The task: find, among 11 crystals that contain tantalum, a crystal whose formation energy comes within 0.0300 eV/atom of -0.8903 eV/atom. UPET computes one candidate after the other with PET-MAD-S 1.6.

Earlier calculations already give the mean nearest-neighbour distance of each candidate, listed below.

```
candidate   structure  mean nearest-neighbour distance (Å)
TiTaNbN3         C2/m                               2.1276
Ta4CN             P-3                               2.1610
TiTa2Si2       P4/mbm                               2.4981
TaNb3Sb4         Pmm2                               2.7987
Ta3WC4           R-3m                               2.2101
ZrTa2Mo3C6       P2/m                               2.1806
ZrTa2          I4/mmm                               2.8672
TaNb2Ru9       P4/mmm                               2.7372
Hf2Ta2NbC5       Imm2                               2.2425
Zr2Ta4WC7          Cm                               2.2290
TiTaVMoSi8       Pmm2                               2.4796
```

In earlier results for crystals that contain tantalum, candidates whose mean nearest-neighbour distance is larger mostly have a formation energy that is higher. This guides which one the search tries.

We begin with TaNb3Sb4, which gives -0.1406 eV/atom. Too high. We turn to Hf2Ta2NbC5, whose mean nearest-neighbour distance is smaller at 2.2425 Å, and obtain -0.9049 eV/atom. That matches the target of -0.8903 eV/atom, and the search ends after two runs.